## On the dependence of the lattice parameter b of Zn4TeS3 (Cm) on pressure

Calculations with PBE+D3(BJ), run in CP2K, are used to locate the pressure at which the lattice parameter b of Zn4TeS3 (Cm) comes to 3.8717 Å, with a tolerance of 0.0060 Å. Calculations are available at 0, 4, 6 and 8 GPa and at no other settings.

The search opens with a run at 0 GPa, which gives 3.9375 Å. So far the result is too high. It is known that pressure usually shortens the lattice parameters, and this points the search toward 6 GPa. The value there is 3.8396 Å. The linear estimate from the last two runs is about 4.0 GPa, and the nearest available setting, 4 GPa, yields 3.8714 Å. This lies within the tolerance of the target, and the search ends after three runs.